This part of the data set asks at which biaxial strain in the (0001) plane the mean nearest-neighbour distance of Mg2ZnCd4S7 (R-3m) reaches 2.604 Å, within 0.002 Å. The answer comes from calculations with PET-OMAD-S in UPET 0.3.1. The settings covered by the runs are -2, -1, 0, +1 and +2 %. No other settings can be checked with this data.

A first run is made at 0 %. It gives 2.625 Å. Because stretching a crystal usually moves its atoms apart, a value that is too high tells us which side to search next. The next setting is −1 %, with a result of 2.614 Å. The last two runs define a straight line that meets the target at about −1.9 %. The nearest setting available is −2 %, where the calculation gives 2.603 Å. Since this falls within the tolerance, the search is complete.

The runs described above are summarised in the table below, in the order in which they were performed.

| strain (%) | mean nearest-neighbour distance (Å) |
|---|---|
| 0 | 2.625 |
| −1 | 2.614 |
| −2 | 2.603 |